Calculations with rSCAN in VASP 6.6.1 are performed on one candidate at a time to find which of 13 crystals that contain tin has a band gap of 0.847 eV, within 0.100 eV. The geometries used here had been obtained beforehand by relaxation with PBEsol. Known values of the mean atomic mass for the candidates are collected in the following table.

```
candidate	structure	mean atomic mass (u)
Zn3Au3GeSn	Pm	122.30
Ti2SnB	P6_3/mmc	56.31
TiSnS2O2	Cmmm	43.78
Sr2TiSnO6	I4/m	43.78
SnSeS	R3m	76.58
ZrHfSn2O8	P-1	52.93
NiAg2Sn	F-43m	98.29
ZrGeSnC	Pmm2	73.64
Tl2SnSe3	P-1	127.40
SrSn2PbO6	Fm-3m	62.82
TiSnPb2O6	Imm2	67.70
GeSnSeC	R3m	70.58
Si4GeSnO12	C2	27.54
```

For crystals that contain tin, it is known from earlier results that the band gap is mostly smaller where the mean atomic mass is higher. This relation served as a guide in the search. The first candidate is NiAg2Sn, for which a band gap of 0.000 eV is obtained. This result is too low, so a crystal with a lower mean atomic mass is taken next: SnSeS, with a mean atomic mass of 76.58 u. It gives 0.781 eV. The target of 0.847 eV is reached within the tolerance, and the search was completed after two runs with this crystal.